Memo: which of the crystals that contain phosphorus meets the wanted formation energy

Out of 14 crystals that contain phosphorus, I want one whose formation energy comes to -0.83 eV/atom within 0.05 eV/atom. The calculations use PBEsol in VASP, and I do them for one candidate at a time. The table below lists the volume per atom of each candidate from earlier calculations.

| candidate | structure | volume per atom (Å³) |
|---|---|---|
| Ga3In2As3P2 | Cm | 23.6 |
| Al2InAsP2 | Cm | 22.8 |
| Al2Ga2InP5 | Imm2 | 21.2 |
| Ga2In4Sb3As2P | C2 | 28.6 |
| Al3Ga2In3As6P2 | Pm | 24.0 |
| Ta2BiPS4O4 | Cm | 18.9 |
| Ta2Co12P7 | P-6 | 10.9 |
| Al2AsP | I-42d | 21.6 |
| EuScMn4P4 | P2/m | 15.4 |
| TaNb3P4 | Cm | 15.5 |
| MgAlPO5 | P2_1/c | 12.5 |
| Ca3Ag3SbAsP | P-6 | 21.2 |
| ScTaSbP | P-6m2 | 19.2 |
| AlB2P2N | Imm2 | 11.5 |

I picked the candidate using earlier results for crystals that contain phosphorus, where the formation energy is mostly higher when the volume per atom is larger.

For MgAlPO5, the first candidate, I get -2.81 eV/atom. The value lies below the target, which points to a larger volume per atom. The next candidate is Ga2In4Sb3As2P, with 28.6 Å³, and it yields -0.14 eV/atom. From the last two runs, a straight line reaches the target at a volume per atom of about 24.4 Å³. I took Al3Ga2In3As6P2 (24.0 Å³), the nearest one left, and got -0.32 eV/atom. Above the target, so next comes ScTaSbP, whose volume per atom is smaller at 19.2 Å³. It gives -0.84 eV/atom. That is within tolerance of the target, so this is the crystal the search was for.